# The elastic constant C11 of crystals that contain niobium: a screening

We search 10 crystals that contain niobium for one whose elastic constant C11 equals 132.45 GPa within 10.00 GPa. Each candidate in turn gets a calculation with PET-OMat-S in UPET. The table below lists the formation energy of every candidate, taken from earlier calculations.

| candidate | structure | formation energy (eV/atom) |
|---|---|---|
| Ti3TaNb4Ru8 | P4mm | -0.409 |
| Li2NbVSe6 | P4/m | -0.586 |
| TaNbMo6 | P4/mmm | 0.230 |
| HfNbN2 | P-6 | -1.356 |
| Nb2CoCuSn2 | P3m1 | -0.052 |
| Nb3Co2NiSi3 | P3m1 | -0.314 |
| Nb2AlN | P6_3/mmc | -0.705 |
| ZrTi3Nb2N6 | P4/mmm | -1.475 |
| Hf2NbMoC4 | R3m | -0.635 |
| NbMo3N4 | P-6m2 | -0.633 |

Among crystals that contain niobium, a higher formation energy mostly goes with a lower elastic constant C11, as earlier results show. The search uses this to choose its candidates. The first candidate, HfNbN2, gives 419.47 GPa. Since the value is too high, we choose Ti3TaNb4Ru8, with a higher formation energy of -0.409 eV/atom. The calculation gives 338.24 GPa. This is too high, so the next candidate has a higher formation energy: TaNbMo6, with 0.230 eV/atom. It gives 135.78 GPa. With this result, the search has found the crystal it needs.